# A search among crystals of space group R3m for a given elastic constant C11

Which of 14 crystals of space group R3m has an elastic constant C11 of 192.95 GPa, to within 6.00 GPa? To answer this, candidates are calculated one after another with PET-OMat-S, using UPET 0.3.1.

For each candidate, the mean nearest-neighbour distance has been determined in earlier calculations. These values are as follows.

| candidate | mean nearest-neighbour distance (Å) |
|---|---|
| ScAlIn2N4 | 2.232 |
| Ga5SbAs4 | 2.506 |
| GaInSbP | 2.558 |
| Cs2Ba3Sr3 | 4.408 |
| SrZrPd2As2 | 2.671 |
| Mg5SeS4 | 2.477 |
| Ni4AgPdSn2 | 2.644 |
| Ga2CS | 2.086 |
| ZnCdTe2 | 2.728 |
| In7As5P2 | 2.636 |
| AlGaSbN | 2.145 |
| Al2In3P4N | 2.365 |
| Ga4In4Bi3SbAs4 | 2.605 |
| Ga3In4AsP6 | 2.480 |

Earlier results for crystals of space group R3m show that those with a larger mean nearest-neighbour distance mostly have a lower elastic constant C11, and this guides the choice of candidates.

The first candidate is Al2In3P4N, whose elastic constant C11 comes out as 129.00 GPa. Since the value falls short of the target, the next candidate was chosen with a smaller mean nearest-neighbour distance. This is Ga2CS, at 2.086 Å, and the result was 196.20 GPa. This crystal is therefore the one sought, and the search is concluded after two runs.